# The electron affinity of films with (110) faces and the selection of a candidate

The question here is which of 11 films with (110) faces has an electron affinity of 2.67 eV, within 0.10 eV. The electron affinity is calculated for one candidate at a time with HSE06 in VASP 6.6.1. Before these calculations, all structures were relaxed with PBEsol.

Values of the band gap, known from earlier calculations, are collected below for all candidates.

```
candidate         crystal structure                     film  band gap (eV)
TiPtSn2Te8(110)                   –  11 Å, Ti at the surface            0.9
Al2SbAs(110)                      –   8 Å, Sb at the surface            1.2
CsCl(110)                 rock salt                    9.7 Å            5.4
NaLiCl2(110)                 P4/mmm                   13.4 Å            6.6
Zn2SO(110)                   P4/mmm                    9.5 Å            1.9
Cs2TiBr2Cl4(110)               Imm2                   18.0 Å            2.9
CaTe(110)                 rock salt                    6.7 Å            1.7
InAlN2(110)                   I-42d                    8.3 Å            2.0
SiC(110)                zinc blende          9.2 Å, H-capped            3.0
MgZnTe2(110)                      –  11 Å, Te at the surface            2.8
InP(110)                          –    8 Å, P at the surface            2.0
```

As earlier results for films with (110) faces show, those with a larger band gap tend to have a smaller electron affinity, which serves as a guide in choosing candidates.

1. The first candidate is Cs2TiBr2Cl4(110), with an electron affinity of 3.96 eV.
2. Next comes CsCl(110), chosen for its larger band gap of 5.4 eV because the last result was too high, and it yields 1.04 eV.
3. To bring the value up, the next candidate is SiC(110), whose band gap is smaller at 3.0 eV. The result is 2.77 eV.

Here the tolerance is met, and this crystal is the one that was looked for.